The question was at which biaxial strain in the (0001) plane the volume per atom of ScAlN2 (R-3m) would reach 9.38 Å³, within 0.02 Å³, and we answered it with PBEsol calculations in GPAW. Only the settings -2.4, -1.6, -0.8 and 0 % are admissible for the calculations.

Our first try was at 0 %, which came out at 9.75 Å³.

At this point the value was too high. We knew that stretching a crystal usually gives it more volume, so we moved to -1.6 %, which gave 9.50 Å³.

Going by a straight line through the two latest results, the target sat at roughly -2.37 %. The closest setting on offer was -2.4 %, which came out at 9.37 Å³.

That landed within the tolerance, which ended the search.

The runs we described are gathered here in the order in which we carried them out.

```
strain (%)  volume per atom (Å³)
0                           9.75
-1.6                        9.50
-2.4                        9.37
```